Control of the volume per atom of MnO (R-3m) through the biaxial strain in the (0001) plane

To find the biaxial strain in the (0001) plane that gives MnO (R-3m) a volume per atom of 11.4 Å³ within 0.1 Å³, I ran a series of PBE calculations with the unnamed code. Only a fixed set of settings could be run, namely 0, +1.5, +3 and +4.5 %.

My first calculation was made at 0 % and gave 10.9 Å³. The last result was too low, and because stretching a crystal usually gives it more volume, the following run used +3 %. It returned 11.2 Å³. From a straight line through the previous two runs, I estimated about +5.0 %. The nearest setting available was +4.5 %, where the value came out as 11.4 Å³. This is within the tolerance, so the search ended there after three runs.